Using PBE in the unnamed plane-wave code, the pressure is varied until the lattice parameter a of MgCoAu (Amm2) lies within 0.0040 Å of 4.2906 Å. Runs are possible at 0, 2.5, 5 and 10 GPa only, so the answer has to be one of these settings.

At 0 GPa, the first run yields 4.3263 Å. So far the result is too high, and because pressure usually shortens the lattice parameters, the search moves to 5 GPa. There the calculation gives 4.2891 Å. That result lies close enough to 4.2906 Å, so no further run is needed.